Calculations with PET-OMAD-S in UPET are used to find the biaxial strain in the (0001) plane at which WMo7N8 (P3m1) attains a volume per atom of 9.278 Å³, to within 0.030 Å³. Runs can be carried out at -4.5, -3, -1.5 and 0 %, and at no other setting.

Starting at 0 %, the calculation returns 9.837 Å³.

The value obtained so far is too high. Since stretching a crystal usually gives it more volume, the next run uses -3 %, which gives 9.465 Å³.

By a linear estimate through the last two points, the target lies at about -4.5 %. The next run therefore uses -4.5 % and gives 9.266 Å³.

The result therefore matches the target of 9.278 Å³ within the tolerance, and no further runs are needed.